We want the in-plane stress of Al2FeCoAs2 (R-3m) to be -2.901 GPa, within 0.200 GPa. The question is which biaxial strain in the (11-20) plane gives this. Calculations with MACE-MPA-0 in MACE answer it. Only the following settings can be computed: -2, -1, +1 and +2 %.

At -1 %, the first calculation gives -1.326 GPa.

The value so far is too high. We know that more stretching needs more tensile stress. So the next setting is -2 %, on the side this points to. It gives -2.787 GPa. The target of -2.901 GPa is reached within the tolerance. The search ends after two runs.